The goal is a longitudinal speed of sound of 4.00 km/s, within 0.10 km/s, among 10 crystals of space group Amm2. The candidates are calculated one by one with PET-MAD-S 1.6 in UPET. Below is the mean nearest-neighbour distance of every candidate as obtained in earlier calculations.

```
candidate,mean nearest-neighbour distance (Å)
Th3Al2GaRh3,2.7842
Mg3CdSeS3,2.4846
In2Ag7Au2Sn,2.9110
IrMoO5,1.8761
AlGaIn2SbAs3,2.5478
WMoSiGe3,2.6414
ZrTi2WSi8,2.4994
W2Si3Ge,2.6041
GeSn4C3,2.2525
W2SiGe3,2.6458
```

Earlier results for crystals of space group Amm2 show that those with a larger mean nearest-neighbour distance mostly have a lower longitudinal speed of sound, and this guides which candidate to try next.

The first candidate is Mg3CdSeS3, and its longitudinal speed of sound comes out as 5.12 km/s.

The target lies below this value. The next crystal should have a larger mean nearest-neighbour distance, and Th3Al2GaRh3, at 2.7842 Å, is chosen. Its result is 4.01 km/s.

Since the result agrees with the target value, 4.00 km/s, within the tolerance, this is the crystal we wanted.